This entry seeks, among 12 crystals that contain aluminium, one with a band gap of 1.4 eV, within 0.1 eV. The band gap is calculated for one candidate at a time with PBE0 in VASP. The geometries used here come from an earlier relaxation with PBE.

For every candidate the mean atomic mass is already available:

\begin{tabular}{lrr}
\hline
candidate & structure & mean atomic mass (u) \\
\hline
Al4As3P & Pc & 45.46 \\
AlIn2As3 & P3m1 & 80.23 \\
Al5GaN6 & Cm & 24.06 \\
Al3GaSb4 & P3m1 & 79.71 \\
Mg3AlBS6 & Pmn2\_1 & 27.55 \\
ScAl5N6 & R32 & 21.99 \\
Al2InN3 & P3m1 & 35.13 \\
Al2InBN4 & Pmm2 & 29.45 \\
AlCuAsBr & I2\_12\_12\_1 & 61.34 \\
AlIn4SbP4 & Cm & 73.19 \\
ScAl3In2N6 & P3m1 & 36.63 \\
AlIn2BN4 & Cm & 40.43 \\
\hline
\end{tabular}

Earlier results for crystals that contain aluminium show that those with a higher mean atomic mass mostly have a smaller band gap. This guides the choice among the candidates.

For Mg3AlBS6, the first candidate, the calculation gives 4.4 eV. Since the result exceeds the target, AlIn4SbP4 follows, its mean atomic mass being higher at 73.19 u. The result is 1.4 eV. With this result, the crystal sought has been found, and the search stops after two runs.